We sought the share of Co replaced by Ni at which the density of CoCu2Ag (P3m1) reaches 9.56 g/cm³, within 0.01 g/cm³, using r2SCAN calculations in the unnamed plane-wave code. Runs are available at 0, 25, 50, 75 and 100 % and at no other settings.

At 25 %, the calculated value is 9.40 g/cm³. The value falls short of the target. To establish the direction of change, we ran a second calculation at 75 %, which yields 9.48 g/cm³. This moves towards the target but does not reach it. Continuing in the same direction to 100 % yields 9.56 g/cm³. The target of 9.56 g/cm³ is met at 100 %, where the value is 9.56 g/cm³. This required three runs in total.